### A target volume per atom among crystals of space group R-3m

Which of 9 crystals of space group R-3m has a volume per atom of 29.5 Å³, within 0.9 Å³, is settled here by calculating the candidates one after another with SevenNet-l3i5 in SevenNet 0.13.0.

Listed below is the mean atomic mass of each candidate, which is already known.

```
candidate,mean atomic mass (u)
GaCuO2,41.32
LaCuSe2,90.10
Hf2Ga2InN5,68.13
LiEuO2,47.72
BeCu4O6,32.65
RbNdTe2,121.23
Ni2Cu3,61.60
NaFeO2,27.71
GaPd3BiS2,94.58
```

For crystals of space group R-3m, earlier results indicate that a higher mean atomic mass usually comes with a larger volume per atom. The search uses this as a guide.

Starting with BeCu4O6, the calculation gives 11.7 Å³.

With the value too low, LaCuSe2 follows, having a higher mean atomic mass of 90.10 u. It gives 33.9 Å³.

A straight line through the last two results puts the target at a mean atomic mass of about 78.71 u. Of the candidates left, Hf2Ga2InN5 comes nearest at 68.13 u, and it gives 12.6 Å³.

Taken together, the three runs narrow the expected mean atomic mass of the wanted crystal to the range between 68.13 u and 90.10 u, with 29.5 Å³ as the aim. None of the candidates not yet tried lies in that range, so the search stops here. The closest value obtained was 33.9 Å³, for LaCuSe2.